### Determination of the biaxial strain in the (001) plane at which Ti4Co4NiRu (P4/mmm) attains a prescribed mean nearest-neighbour distance

The biaxial strain in the (001) plane at which the mean nearest-neighbour distance of Ti4Co4NiRu (P4/mmm) reaches 2.5242 Å, within 0.0010 Å, is determined from calculations with PET-OMat-S in UPET 0.3.1. Runs can be carried out at -1.5, -0.75, 0, +0.75 and +1.5 % and at no other settings.

The first calculation, at 0 %, gives 2.5396 Å. Because stretching a crystal usually moves its atoms apart, and the current value is too high, the search was moved to -1.5 %. There, 2.5237 Å was obtained. This result meets the target within the tolerance. The search was accordingly concluded, two runs having been made in all. Interpolating between the results, a value of exactly 2.5242 Å corresponds to a setting of approximately -1.453 %.